The task is to find, among 11 crystals of space group Immm, one with a Young's modulus of 367 GPa within 10 GPa. The Young's modulus is calculated with PET-OMat-S in UPET, candidate by candidate. For each candidate, the volume per atom from earlier calculations is listed below.

```
candidate	volume per atom (Å³)
KNa2Cl3	26.372
Zr2HfN3	11.978
Ni3Ru2Si10	14.063
CoNi2Ge6	15.349
Lu2Se3	27.687
Hf4TiB5	13.638
TaFe2B4	8.584
TiIr2WO8	11.219
Li4AgCl5	18.345
Fe2CoPt	12.753
HfTi2N3	10.404
```

For crystals of space group Immm, earlier results link a larger volume per atom mostly to a lower Young's modulus. The next candidate is chosen accordingly.

Starting with KNa2Cl3, we obtain a Young's modulus of 28 GPa. Below target. The next candidate, Zr2HfN3, has a smaller volume per atom of 11.978 Å³ and gives 333 GPa. A straight line through the last two results puts the target at a volume per atom of about 10.373 Å³. Of the remaining candidates, HfTi2N3 comes nearest (10.404 Å³) and gives 365 GPa. That matches the target of 367 GPa, so this crystal is the one sought. The search ends after three runs.